Sought: the thickness of a film with (110) faces that gives GaP (zinc blende) a mean nearest-neighbour distance of 2.3121 Å ± 0.0030 Å. Method: PET-OMat-S. Program: UPET. Calculations are available only at 3.8, 7.7, 11.5 and 15.4 Å.

The first run, at 15.4 Å, gives 2.3680 Å. Run 1 was placed at a boundary setting and returned a value above the target. All remaining candidates lie on one side of it. The next run, at 7.7 Å, returned 2.3588 Å.

A further step in the same direction, to 3.8 Å, gives 2.3114 Å. This satisfies the tolerance for the target value 2.3121 Å, and the search ends after three runs.